Using rev-vdW-DF2 in VASP, I calculate the mean nearest-neighbour distance of 11 crystals of space group C2/m that contain nitrogen one by one until one comes to 1.5691 Å, within 0.0090 Å.

The mean atomic mass of each candidate is already known and listed below.

| candidate | mean atomic mass (u) |
|---|---|
| B3SbN2 | 30.4 |
| B3SbN4 | 26.3 |
| ScBN2 | 20.9 |
| FeTe2C2N2 | 51.9 |
| AlB3N4 | 14.4 |
| B2SbN | 39.3 |
| B3PN2 | 15.2 |
| MoN | 55.0 |
| B3AsN2 | 22.6 |
| AlB2N3 | 15.1 |
| PdH12N6O4 | 11.6 |

To pick candidates, I rely on what earlier results show for crystals of space group C2/m that contain nitrogen: those with a higher mean atomic mass mostly have a larger mean nearest-neighbour distance. My first calculation is for AlB3N4, which gives 1.4837 Å. I need a higher value, so I go to a crystal with a higher mean atomic mass. For ScBN2, with 20.9 u, I get 1.6515 Å. A straight line through the last two results puts the target at a mean atomic mass of about 17.7 u. Of the candidates left, B3PN2 comes nearest (15.2 u), and it gives 1.5145 Å. At this point I have to report that the search found nothing. From the rule I followed and the results collected, the mean atomic mass of the wanted crystal should lie between 15.2 u and 20.9 u. No candidate still on my list has a mean atomic mass in that range. For comparison, the closest result was B3PN2's, 1.5145 Å.